Choosing the biaxial strain in the (100) plane that gives LiNi3Cu3Sn (Amm2) its target density

The density of LiNi3Cu3Sn (Amm2) is to be brought to 8.70 g/cm³, within 0.01 g/cm³, by choosing the biaxial strain in the (100) plane. Each run is a PBEsol calculation in VASP. Calculations can only be run at the following settings: -2.4, -1.6, -0.8 and 0 %.

We start at 0 % and obtain 8.42 g/cm³.
The value so far is too low. Since stretching a crystal usually lowers its density, the next setting to try is -1.6 %, which gives 8.61 g/cm³.
A straight line through the last two runs reaches the target at about -2.36 %. The nearest available setting is -2.4 %, which gives 8.70 g/cm³.
That is close enough to the target, so we stop here.